### Finding the biaxial strain in the (111) plane that gives RuO4 (P-43n) a chosen density

The biaxial strain in the (111) plane is varied until the density of RuO4 (P-43n), calculated with PET-MAD-S 1.6+D3(BJ) in UPET, lies within 0.008 g/cm³ of 3.577 g/cm³. The choice is limited to -2.4, -1.2, 0, +1.2 and +2.4 %, since runs are possible only there.

A first run at 0 % yields 3.608 g/cm³. +2.4 % comes next and gives 3.525 g/cm³. It was chosen because the value so far is too high and stretching a crystal usually lowers its density. A linear estimate from the last two runs puts the target near +0.9 %. The closest available setting is +1.2 %, which gives 3.572 g/cm³. This is within the tolerance, so the search ends after three runs.